The density of SiO2 (Cc) depends on the pressure. We look for the pressure at which it equals 2.428 g/cm³, within 0.050 g/cm³. All runs use Vashishta in LAMMPS 22 Jul 2025. Only the settings 0, 3, 6 and 9 GPa are available for the calculations.

Step 1: run at 9 GPa. The value is 2.925 g/cm³.

We have a value that is too high. It is known that pressure raises the density. That points the search toward 6 GPa. With 6 GPa we obtain 2.743 g/cm³.

From the last two points, a straight line predicts the target at roughly 0.8 GPa. We choose 0 GPa, which is closest. The result is 2.305 g/cm³.

A straight line through the last two runs reaches the target at about 1.7 GPa. The nearest available setting is 3 GPa. It gives 2.539 g/cm³.

The results for 0 GPa and 3 GPa lie on either side of 2.428 g/cm³. These two settings are neighbours. Neither is within the tolerance. We therefore keep 3 GPa, whose result is 2.539 g/cm³. The target would be reached at about 1.6 GPa on a straight line between them.

The next table summarizes the runs described so far. They are listed in the order in which they were carried out.

| pressure (GPa) | density (g/cm³) |
|---|---|
| 9 | 2.925 |
| 6 | 2.743 |
| 0 | 2.305 |
| 3 | 2.539 |